Which of 13 crystals that contain cadmium has a mean nearest-neighbour distance of 2.019 Å, within 0.030 Å? We calculate the mean nearest-neighbour distance for one candidate at a time. Each run uses PBE in VASP.

We already have the mean atomic mass of each candidate. The table shows these values.

```
candidate	mean atomic mass (u)
Cd3CoSe3S (Amm2)	83.1
MgCdF4 (Cmmm)	35.5
LiInCdNi (F-43m)	73.2
Mg3Zn2CdS6 (Pm)	42.4
MgCdSn2Se4 (Cmmm)	86.3
MgZnCd2Te4 (Ama2)	103.1
ZnCd3Se2S2 (Pmm2)	78.1
Ga2CdS4 (I-4)	54.3
ZnCd2Te3 (P6_3mc)	112.2
MgZnCdO3 (Cm)	41.7
MgCdGe2As4 (I-4)	72.7
Zn3Cd3Te4Se2 (P3m1)	100.1
Cd4CuAg7 (P-3m1)	105.7
```

Earlier data on crystals that contain cadmium help here. In these, the mean nearest-neighbour distance is mostly larger where the mean atomic mass is higher. This tells us which candidate to try.

1. We start with Zn3Cd3Te4Se2. The result is 2.651 Å.
2. Too high. We move to a lower mean atomic mass and choose MgZnCdO3 (41.7 u). The result is 2.028 Å.

The tolerance is met. We have found the crystal we were looking for.